Lattice parameter a of Ni (fcc) as a function of share of Ni replaced by W

Calculations with PET-OMat-S in UPET 0.3.1 are used to find the share of Ni replaced by W that gives Ni (fcc) a lattice parameter a of 3.5038 Å, with a tolerance of 0.0030 Å. Runs are available at 0, 3.7, 6.25 and 12.5 % and at no intermediate or further settings.

The first calculation is done at 12.5 % and gives 3.5697 Å. The first run used a setting at one end of the available range, and the result was too high. Only settings on one side are therefore left, and 3.7 % was run next. It gave 3.5242 Å. The last step went in the right direction but not far enough, so the next run is at 0 %. It gives 3.5050 Å. Since this is close enough to 3.5038 Å, the search is complete.